The aim is to find the biaxial strain in the (0001) plane that brings the isotopically pure lattice thermal conductivity at 300 K of KNbO3 (R3m) to 8.5 W/(m K), to within 0.1 W/(m K). Each run is a calculation with PBEsol in VASP 6.6.1. Calculations are available only at -2.25, -1.5, -0.75 and 0 %.

A first run at −2.25 % yields 9.1 W/(m K). At the first setting, which lies at the edge of the range, the value was too high. The search continues on the only side left, with −1.5 %, and the result is 8.9 W/(m K). A linear estimate from the two latest runs gives about 0.00 %. Running at 0 %, the closest available setting, yields 8.1 W/(m K). The last two runs, joined by a straight line, point to about −0.75 %. The nearest setting on offer is −0.75 %. It gives 8.5 W/(m K). This meets the target of 8.5 W/(m K) within the tolerance, which ends the search.

The table below lists all of these runs in the order in which they were made.

```
strain (%)  lattice thermal conductivity at 300 K, single isotopes (W/(m K))
−2.25                                                                    9.1
−1.5                                                                     8.9
0                                                                        8.1
−0.75                                                                    8.5
```